# Screening of crystals that contain aluminium for a target band gap

The task was to find which of 14 crystals that contain aluminium had a band gap of 1.15 eV, within 0.20 eV. The band gap was calculated with LDA in Quantum ESPRESSO for one candidate at a time. All crystals had first been relaxed with PBEsol, and these structures were then used for the calculations. The table below gives the mean atomic mass of every candidate, which was known before the search.

```
candidate           mean atomic mass (u)
Ba2AlPd2 (Fdd2)                      103
AlGa2N3 (Immm)                        35
LaAlO3 (P3m1)                         43
RbAlF4 (P4/mbm)                       31
AlGaIn2Se6 (P-6m2)                    80
AlBN2 (P-4m2)                         16
TiAl3Ni4 (Im-3m)                      45
AlAs (Pa-3)                           51
AlInO3 (C2/m)                         38
Y3Al2InN6 (P3m1)                      43
Al8Sn3C3 (C2/m)                       43
RbAlO2 (Fd-3m)                        36
La2YAlO6 (R-3)                        49
AlGa2In3N6 (P31m)                     50
```

Since earlier results for crystals that contain aluminium mostly paired a higher mean atomic mass with a smaller band gap, this was used to decide which candidate to try. I started with AlGaIn2Se6, which gave 0.00 eV. To bring the value up, a candidate with a lower mean atomic mass was needed. The choice was AlAs, at 51 u, and its result was 0.27 eV. Because the result was too low, the search turned to a lower mean atomic mass. Y3Al2InN6, with a mean atomic mass of 43 u, gave 1.23 eV. This matched the target of 1.15 eV, and the search was stopped.